Finding a target mean nearest-neighbour distance among crystals of three elements

The question is which of 12 crystals of three elements has a mean nearest-neighbour distance of 2.415 Å, within 0.040 Å. The mean nearest-neighbour distance is calculated for one candidate at a time with rev-vdW-DF2 in CP2K 2026.2. For each candidate, the mean atomic mass is known beforehand. These values are listed here.

| candidate | mean atomic mass (u) |
|---|---|
| ScAgSe2 (P-3m1) | 77.69 |
| Zr2Br3Cl3 (P-62m) | 66.06 |
| BaGeBr4 (P4/nmm) | 88.26 |
| CuBS2 (I-42d) | 34.62 |
| LiNbO3 (R-3c) | 29.57 |
| Ba2GeO4 (I4/mmm) | 58.76 |
| ZrSn2S6 (P-3m1) | 57.89 |
| Mo4Te5Se3 (Pm) | 104.89 |
| RbLiI2 (P4/mmm) | 86.55 |
| MoSeS (R3m) | 68.99 |
| GaIn3Sb4 (P-43m) | 112.65 |
| TaNbP2 (Imm2) | 83.95 |

The candidates were chosen with the help of a trend seen in earlier results for crystals of three elements: where the mean atomic mass is higher, the mean nearest-neighbour distance is mostly larger as well.

The search is started with ScAgSe2. Its mean nearest-neighbour distance is found to be 2.761 Å.

Too high a value is found, so the search moves to a lower mean atomic mass. For ZrSn2S6, with 57.89 u, 2.601 Å is obtained.

Fitting a straight line to the last two results gives a mean atomic mass of about 34.87 u. So CuBS2 is next, at 34.62 u. Its result is 2.032 Å.

Search outcome: no match. According to the guiding rule and the values computed so far, the wanted crystal should have a mean atomic mass in the range 34.62 u to 57.89 u. No candidate left untested falls within this range. The closest value, 2.601 Å, was given by ZrSn2S6.